### Setting the density of FeNi6Os (C2/m) through the biaxial strain in the (001) plane

At which biaxial strain in the (001) plane does the density of FeNi6Os (C2/m) reach 10.56 g/cm³, within 0.03 g/cm³? PBE calculations in the unnamed code answer this. Calculations are available only at the following settings: -3, -1.5, 0, +1.5 and +3 %.

A first run is made at 0 %. It gives 10.88 g/cm³. The value so far is too high. Since stretching a crystal usually lowers its density, the next run uses +1.5 %, which gives 10.72 g/cm³. The last two runs, joined by a straight line, meet the target at about +3.0 %. The run at +3 %, the nearest available, gives 10.56 g/cm³. This is within the tolerance, which ends the search after three runs.